## Which of the crystals that contain lead has the wanted elastic constant C12?

Out of 11 crystals that contain lead, which one has an elastic constant C12 of 43.4 GPa (within 4.0 GPa)? To find out, we calculated the elastic constant C12 for the candidates one after the other, using MACE-MPA-0 in MACE 0.3.16.

We start from the volumes per atom of the candidates, which were calculated before:

```
candidate	volume per atom (Å³)
ZrTaPb2O6 (P4/mmm)	14.27
Mg3PbS4 (R3m)	26.00
CaGe2PbO6 (Fm-3m)	11.52
Pb5SeS4 (R-3m)	27.84
NaLaPb2O6 (P4/mmm)	15.33
SrGe2PbO6 (P4/mmm)	11.74
TiPbSeO2 (P4/mmm)	16.69
Cs4SnPb3Br12 (Im-3m)	42.92
AgPb (CsCl type)	24.83
ZrTiSnPbO6 (R3m)	14.15
ScPb2AsO6 (Fm-3m)	12.68
```

To pick candidates, we used a trend from earlier results for crystals that contain lead. There, a larger volume per atom mostly comes with a lower elastic constant C12.

We started with Cs4SnPb3Br12, which gives 8.7 GPa. The value is below the target, so we picked Pb5SeS4, which has a smaller volume per atom (27.84 Å³). Its result is 28.2 GPa. Following a straight line through the last two points, the target should be at a volume per atom of roughly 16.09 Å³. TiPbSeO2 (16.69 Å³) is the closest remaining candidate, and it gives 114.3 GPa. A straight line through the last two results puts the target at a volume per atom of about 25.87 Å³. Of the candidates left, Mg3PbS4 comes nearest (26.00 Å³), and it gives 45.6 GPa. That is close enough, so this is the one.